Target: a band gap of 1.3 eV, within 0.1 eV. Candidates: 12 crystals that contain aluminium. Each is calculated with OFR2 in VASP, one at a time.

The table below lists the formation energy of each candidate from earlier calculations.

```
candidate       structure  formation energy (eV/atom)
Sr2TaAlO6           Fm-3m                      -3.190
AlRu5               P-6m2                      -0.115
Sr2NbAlO6           Fm-3m                      -3.135
AlAgO2           P6_3/mmc                      -2.049
Ti3VAl2N2            P3m1                      -1.206
Al4Sb3As            Pm-3m                      -0.007
Nb6AlSb            F4_132                      -0.263
AlGaAu2S4             I-4                      -0.534
Al2GaCd3As3Se3         Cm                      -0.558
TiAl4Cu            I4/mmm                      -0.029
LuAl2BiO6          P4/mmm                      -2.635
AlGaSbAs              R3m                      -0.271
```

Among crystals that contain aluminium, earlier results link a higher formation energy to a smaller band gap in most cases. We use this to choose. A first calculation on Al4Sb3As gives 0.0 eV. Too low. Next is Ti3VAl2N2, whose formation energy is lower at -1.206 eV/atom. The result is 0.0 eV. This is too low. A crystal with a lower formation energy is next: LuAl2BiO6, with -2.635 eV/atom. It gives 2.9 eV. Linear estimate: a formation energy of about -1.847 eV/atom. Nearest candidate left: AlAgO2, with -2.049 eV/atom. Result: 1.6 eV. The search stopped after four runs. According to the results and the search rule, the wanted formation energy lies between -2.049 eV/atom and -1.206 eV/atom. No untried candidate has a formation energy in this range. The closest result was 1.6 eV, for AlAgO2.